Which of 17 crystals with the rock-salt structure has a lattice parameter a of 7.0284 Å, within 0.1000 Å? The lattice parameter a is calculated for one candidate at a time with MACE-MPA-0+D3(BJ) in MACE. The mean atomic mass of each candidate is already known:

| candidate | mean atomic mass (u) |
|---|---|
| MgS | 28 |
| RbBr | 83 |
| CsF | 76 |
| SrO | 52 |
| ZnS | 49 |
| CaSe | 60 |
| CaS | 36 |
| SrTe | 108 |
| LiH | 4 |
| MgTe | 76 |
| BaTe | 132 |
| ScN | 29 |
| BaSe | 108 |
| RbF | 52 |
| CsBr | 106 |
| CaTe | 84 |
| BaS | 85 |

Among crystals with the rock-salt structure, a higher mean atomic mass has mostly gone with a larger lattice parameter a in earlier results. The choice of candidates follows this rule.

For SrO, the first candidate, the lattice parameter a comes out as 5.1531 Å. Since the value is too low, BaTe follows, with its higher mean atomic mass of 132 u. The result is 6.9924 Å. This crystal is therefore the one sought, and the search ends.